Using GLLB-SC in GPAW, the effective electron mass was calculated for one candidate at a time, to find which of 12 crystals of space group P3m1 reaches 0.68 mₑ, within 0.03 mₑ. The crystal structures were relaxed beforehand with r2SCAN, a different method from the one used for the values here.

Previous calculations already provide the band gap for all candidates. They are collected in the table.

| candidate | band gap (eV) |
|---|---|
| Cd5HgS6 | 1.65 |
| Ga2InP3 | 1.81 |
| Zn3HgSe4 | 0.85 |
| HfSi2GeO8 | 7.39 |
| Zn2CdSe3 | 1.65 |
| CdPbTe2 | 1.63 |
| Zn3HgS4 | 1.88 |
| ZrSi7C8 | 1.47 |
| Zn2Pb2SeS3 | 1.78 |
| Ti2Si3C5 | 2.24 |
| Ga3AlAs4 | 1.20 |
| AlIn3AsP3 | 1.34 |

Earlier results for crystals of space group P3m1 show that those with a larger band gap mostly have a larger effective electron mass. This guides the choice of the next candidate. The search begins with Ga3AlAs4, which gives 0.07 mₑ. The result lies below the target. We therefore moved to a larger band gap and tried Ti2Si3C5 (2.24 eV), which gives 0.81 mₑ. A linear estimate from the last two results points to a band gap near 2.06 eV. The closest remaining candidate is Zn3HgS4, at 1.88 eV, which yields 0.17 mₑ. The search aimed at 0.68 mₑ and ends here without a hit. The results so far, together with the rule used to choose candidates, put the band gap of the wanted crystal between 1.88 eV and 2.24 eV. No untried candidate lies in that window. Of the crystals computed, Ti2Si3C5 came closest, with 0.81 mₑ.